Goal: find the share of O replaced by Se that brings the mean nearest-neighbour distance of Cu2O (Pn-3m) to 1.8887 Å within 0.0060 Å, using r2SCAN0 calculations in the unnamed code. Runs are available only at 0, 25, 50, 75 and 100 %.

A first calculation at 75 % yields 2.0821 Å.

This is above the target, but one run alone does not show the trend. The second run, at 100 %, gives 2.2525 Å.

A linear estimate from the last two points puts the target near 47 %. I ran the closest setting, 50 %, and got 1.9080 Å.

Closer, but still short of the target. Going further, to 25 %, gives 1.8919 Å.

That is within tolerance, so I stopped there.

All runs from the steps above appear below in chronological order.

```
share replaced (%)	mean nearest-neighbour distance (Å)
75	2.0821
100	2.2525
50	1.9080
25	1.8919
```